The aim is to find the pressure at which the mean nearest-neighbour distance of In4AsN3 (Pmm2) equals 2.194 Å to within 0.005 Å. I use LDA calculations carried out with SIESTA 5.4.2. For this question I was limited to 0, 5, 10 and 20 GPa.

A first calculation at 10 GPa results in 2.167 Å.

At this point my result was too low. It is known that pressure usually brings the atoms closer together, so the next setting I chose was 0 GPa, and it yielded 2.223 Å.

A straight line through the last two runs reaches the target at about 5.2 GPa. The nearest available setting is 5 GPa, which gives 2.192 Å.

This is close enough to 2.194 Å to meet the tolerance, and I stopped there.